The minimum direct gap of LiNbO3 (R3c) as a function of biaxial strain in the (0001) plane

For LiNbO3 (R3c), the biaxial strain in the (0001) plane is sought at which the minimum direct gap comes to 6.09 eV, with a tolerance of 0.01 eV. Each run uses GLLB-SC as implemented in GPAW. Before these calculations, all structures were relaxed with r2SCAN. The available runs are restricted to the settings -2, -1, 0, +1 and +2 %.

The initial run is made at -1 % and gives 6.17 eV.

As the value is too high and its dependence on the setting is not yet known, the next run is placed at -2 %. It gives 6.18 eV.

The direction of the last step was wrong. A run at 0 %, on the other side, gives 6.16 eV.

The direction of the last step was correct, but the target was not reached. Continuing to +1 % gives 6.13 eV.

From the last two runs, a linear estimate puts the target at approximately +2.3 %. The next run is therefore at +2 %, the nearest setting available, and gives 6.09 eV.

The result agrees with the target of 6.09 eV within the tolerance, so no further run is needed.

The runs described above are listed below in the order in which they were performed.

| strain (%) | minimum direct gap (eV) |
|---|---|
| -1 | 6.17 |
| -2 | 6.18 |
| 0 | 6.16 |
| 1 | 6.13 |
| 2 | 6.09 |